The question is which of 8 crystals of space group P4/mmm reaches a longitudinal speed of sound of 4.400 km/s, with a tolerance of 0.200 km/s. PBEsol calculations in VASP 6.6.1 test one candidate at a time.

Already available for each candidate is its mean atomic mass, as follows.

```
candidate,mean atomic mass (u)
BaCdO2,70
TiMoCN,42
WSO2,62
CdPd,109
NaTi2BiO6,42
Ca2TiSiO6,25
YScAg2,87
Mn2ZnAl,51
```

Among crystals of space group P4/mmm, a higher mean atomic mass mostly goes with a lower longitudinal speed of sound, according to earlier results. The choice of candidate follows this.

Calculated first, WSO2 gives a longitudinal speed of sound of 7.082 km/s. Since the value is too high, YScAg2 follows, with its higher mean atomic mass of 87 u. The result is 4.210 km/s. It is therefore the crystal that was sought, and no further candidates need checking.